# Dependence of the band gap of B2SbP (R3m) on the biaxial strain in the (0001) plane

For B2SbP (R3m), the biaxial strain in the (0001) plane is varied until the calculated band gap equals 0.56 eV within 0.01 eV. All runs use PBE in FLEUR MaX-R8.1. The atomic positions and cell shapes were optimized in advance with another method, PBEsol. Calculations are available only at the settings 0, +1, +2 and +3 %.

The search begins at 0 %, where the result is 0.37 eV. The result of the first run, made at an end of the range, is too low. Only settings on one side are left, and +1 % comes next, giving 0.45 eV.

From the last two runs, a linear estimate puts the target at roughly +2.4 %. At +2 %, the nearest setting available, the result is 0.51 eV. The last two results, joined by a straight line, point to about +2.8 %. Since the nearest available setting is +3 %, the next run is made there. It gives 0.56 eV. Since this value is within the tolerance of the target value, no further runs are needed.